Using PBEsol0 in the unnamed plane-wave code, we look for the biaxial strain in the (010) plane at which the minimum direct gap of WPb3BrClO5 (Cmcm) comes to 4.385 eV, with a tolerance of 0.005 eV. The crystal structures come from an earlier relaxation with r2SCAN. The calculations are possible at -3, -2, -1 and 0 % and at no other setting.

The first run, at 0 %, gives 4.397 eV. I start at one end of the range, and the result is too high. This leaves settings on one side only. With -2 %, the value becomes 4.343 eV.

The target lies between the results at -2 % and 0 %, so we run next at -1 %, between the two. This gives 4.385 eV. This meets the target of 4.385 eV within the tolerance, and the search finishes after three runs.

To keep track of the steps, the table below sets out every run in the order in which it happens.

```
strain (%)  minimum direct gap (eV)
0                             4.397
-2                            4.343
-1                            4.385
```